Goal: a volume per atom of 13.03 Å³ ± 0.03 Å³ for TaNbN (P4/nmm), by varying the biaxial strain in the (110) plane. Calculations: PBEsol, VASP. The search is restricted to the settings -2, -1, 0, +1 and +2 %.

The first run, at 0 %, gives 12.85 Å³. Value too low. Since stretching a crystal usually gives it more volume, next: +1 %, giving 13.02 Å³. The result is close enough to 13.03 Å³, so the search is complete after two runs.